This search concerns MoB (Cmcm). We want its volume per atom to come to 10.39 Å³, within 0.01 Å³, by choosing the biaxial strain in the (100) plane. Each setting is calculated with r2SCAN in the unnamed plane-wave code. Settings in between cannot be run. The allowed settings are -0.5, 0, +0.5 and +1 %.

The first run is at 0 %. It gives 10.30 Å³. The result so far is too low. We know that stretching a crystal usually gives it more volume. So the next run uses +0.5 %. It gives 10.37 Å³.

The last change helped, but not enough. We go on to +1 %, which gives 10.43 Å³. The search ends without a match. The results for +0.5 % and +1 % lie on either side of 10.39 Å³. Both miss the tolerance. We report +0.5 %, with 10.37 Å³, as the closest. Between the two results, a straight line reaches 10.39 Å³ at about +0.67 %.